**Which pressure gives the wanted change in volume per atom for AlCo (CsCl type)**

The change in volume per atom of AlCo (CsCl type) should come to -6.37 %, within 0.20 %. I search over the pressure, with EAM in LAMMPS 22 Jul 2025. I have no settings other than 3, 6, 9 and 12 GPa to work with.

I start at 6 GPa. It gives -3.52 %. That is above the target. I cannot yet tell the direction, so I run 9 GPa as well. Result: -5.05 %. From a straight line through the last two runs: about 11.6 GPa. Next run at 12 GPa, the closest I can use. Result: -6.45 %. That meets the target of -6.37 %, and I end the search.